**A target minimum direct gap among sheets that contain gallium**

This record follows a search through 15 sheets that contain gallium for a minimum direct gap of 0.80 eV, within 0.06 eV. Each candidate is calculated in turn with PBEsol, using GPAW.

The mean nearest-neighbour distance of each candidate is known from earlier calculations and is listed below.

| candidate | mean nearest-neighbour distance (Å) |
|---|---|
| GaGeBiSe4 | 2.628 |
| GaIn5S6 | 2.456 |
| GaTlSe2 | 2.575 |
| GaIn2As3Te3Se6 | 2.681 |
| GaSbSe3 | 2.665 |
| GaP | 2.264 |
| GaN | 1.875 |
| Ga3Tl3Se4S2 | 2.461 |
| GaIn2Sb3Te3Se6 | 2.774 |
| GaIn3Te4 | 2.714 |
| GaBiTeSe2 | 2.745 |
| GaIn2Bi3Te3Se6 | 2.807 |
| AlGaIn2Te2Se2 | 2.573 |
| GaIn2Sb3S9 | 2.567 |
| GaIn2Sb3Se9 | 2.694 |

The choice is guided by what earlier results show for sheets that contain gallium: where the mean nearest-neighbour distance is larger, the minimum direct gap is mostly smaller.

The search begins with AlGaIn2Te2Se2, and the result is 1.19 eV. Since the result exceeds the target, the next choice is GaBiTeSe2, whose mean nearest-neighbour distance of 2.745 Å is larger. It yields 0.75 eV. So this is the crystal that was looked for, and no further candidates need to be checked.